Which of the 13 crystals that contain indium has a band gap within 0.1 eV of 0.9 eV? I calculated the candidates in turn with PBE, using GPAW. Structural relaxation was carried out separately, with PBEsol, prior to these calculations. The mean atomic mass of each candidate is already known and is listed below.

| candidate | mean atomic mass (u) |
|---|---|
| LuGa2InO6 (Cm) | 52.52 |
| GaInSbAs (R3m) | 95.31 |
| InAu (Cm) | 155.89 |
| InAlSb2 (F-43m) | 96.33 |
| Ga2In2SbP3 (Fmm2) | 72.97 |
| In6Ni3Ag (P3m1) | 97.29 |
| Ga3In3As2P4 (Cm) | 68.95 |
| ScInN2 (P2/m) | 46.95 |
| ScAlGa4In2Se12 (P1) | 76.41 |
| InCu3O2 (R-3m) | 56.24 |
| Ga2InSb3 (P3m1) | 103.26 |
| YSc2InN4 (P2/m) | 43.71 |
| In3SbS3 (R3c) | 80.34 |

Earlier results for crystals that contain indium show that those with a higher mean atomic mass mostly have a smaller band gap, and this is used to guide the choice of candidates.

The first candidate is ScInN2, with a calculated band gap of 1.6 eV. Since the result is above the target, I chose a crystal with a higher mean atomic mass, namely In3SbS3 (80.34 u), which gave 1.0 eV. This is the crystal in question, and the search ends after two runs.